Target: a minimum direct gap of 4.29 eV for MgO (rock salt), within 0.01 eV, set by thickness of a film with (001) faces. Runs use rSCAN in VASP. The structures used here are those relaxed with r2SCAN. The choice of setting is restricted to 6.3, 8.4, 10.5 and 12.6 Å.

Starting at 10.5 Å gives 4.27 eV. The value is too low. With only one run, the direction is unknown, so 12.6 Å is tried next and gives 4.29 eV. The result is within the tolerance, so the search stops here, after two runs.